Search over strain along [1-100] under uniaxial stress for W4Te3S5 (P3m1). Target volume per atom: 20.327 Å³ within 0.020 Å³. Each run is a vdW-DF-cx calculation in SIESTA. Calculations can be done for -1, 0, +1 and +2 % and for no other settings.

First setting 0 %. The value comes out as 20.237 Å³. The value so far is too low. It is known that stretching a crystal usually gives it more volume. So the next setting is +2 %. It gives 20.465 Å³. The last two points on a straight line give about +0.8 % for the target. The run goes to +1 %, the nearest option, and gives 20.339 Å³. The target was 20.327 Å³. This result is within the tolerance. No further runs are needed.